To find which of 13 crystals that contain niobium reaches a density of 17.5 g/cm³ (within 0.6 g/cm³), I calculated candidates one after the other using PBEsol in VASP.

Here are the known values of the mean atomic mass for all the candidates.

| candidate | structure | mean atomic mass (u) |
|---|---|---|
| TaNbC2 | C2/c | 74 |
| NbFeP | half-Heusler | 60 |
| TaNbCo4 | F-43m | 85 |
| BaCaNb2O6 | Imm2 | 46 |
| Li3NbTe4 | P-43m | 78 |
| NbGaS4 | R-3m | 48 |
| TiNbS4 | Pmn2_1 | 45 |
| Nb2AsNO | P2/m | 58 |
| NbRe3 | P2/m | 163 |
| NbIr6W | P-6m2 | 179 |
| HfTaNb2O8 | Pmmm | 56 |
| SrCaNbFeO6 | F-43m | 37 |
| Nb2RuN3 | P-62m | 55 |

The guide here was a trend from earlier results for crystals that contain niobium, in which a higher mean atomic mass mostly comes with a higher density.

HfTaNb2O8 came first and gave 7.8 g/cm³. That is too low, so the next candidate needed a higher mean atomic mass: NbRe3, with 163 u. It gave 17.8 g/cm³. Since this is within the tolerance, this crystal is the answer, found after two runs.